# Finding a crystal with a chosen band gap among crystals that contain potassium

Which of 11 crystals that contain potassium has a band gap of 1.88 eV, within 0.20 eV? The band gap is calculated for one candidate at a time with GLLB-SC in GPAW 26.7.0. Before these calculations, the structures were relaxed with a different method, PBEsol. Below, each candidate is listed with its mean atomic mass, which is known beforehand.

| candidate | structure | mean atomic mass (u) |
|---|---|---|
| KTe | P-62m | 83 |
| K3As | Fm-3m | 48 |
| K3NbO8 | I-42m | 28 |
| KS | P-62m | 36 |
| K2Se3 | Cmc2_1 | 63 |
| KBiS2 | R-3m | 78 |
| KAlSiO4 | P31c | 23 |
| K3BrO | Pm-3m | 43 |
| KCuO2 | Cmcm | 34 |
| K4ZnP2 | R-3m | 41 |
| KScO2 | R-3m | 29 |

For crystals that contain potassium, earlier results suggest that the band gap is mostly smaller where the mean atomic mass is higher. The choice of candidates follows this trend. For the first candidate, K3BrO, the result is 4.39 eV. The result is above the target. The next candidate, KBiS2, has a higher mean atomic mass of 78 u and gives 2.87 eV. Since the value is too high, the search turns to a higher mean atomic mass, choosing KTe (83 u). It gives 0.90 eV. The search ended without a match. Judging by the results so far and the rule that guided the search, the wanted crystal should have a mean atomic mass between 78 u and 83 u, but none of the untried candidates falls in that range. The closest result was that of KTe, at 0.90 eV.